### Tuning the maximum zone-centre phonon frequency without LO shift of SnAs (rock salt) by pressure

At which pressure does SnAs (rock salt) have a maximum zone-centre phonon frequency without LO shift of 90.54 cm⁻¹? Tolerance 1.00 cm⁻¹. Runs use r2SCAN in the unnamed plane-wave code. We can compute at 0, 1.5, 3 and 4.5 GPa and at no other settings.

First run at 0 GPa: 80.55 cm⁻¹.

The value from the first run was too low. That run was already at an end of the available settings. So the search moves to the one side left. Next is 1.5 GPa, with 91.17 cm⁻¹.

That is within the tolerance. We stop here.

For exactly 90.54 cm⁻¹, interpolation gives about 1.41 GPa.